**Finding the biaxial strain in the (10-10) plane at which ZnCO3 (R-3c) has the desired minimum direct gap**

At what biaxial strain in the (10-10) plane does the minimum direct gap of ZnCO3 (R-3c) reach 6.26 eV, within 0.02 eV? This is determined by calculations with HSE06@PBE in GPAW. Structural relaxation had been carried out earlier with PBE, not with the method of these calculations. The runs are restricted to the settings -3, -1.5, 0, +1.5 and +3 %. Intermediate values cannot be computed.

The first run, at 0 %, gives 6.58 eV. This is too high. One run does not show which direction to take, so a second run is made at +3 %. It gives 6.26 eV. This result, 6.26 eV at +3 %, meets the target of 6.26 eV. The search ends after two runs.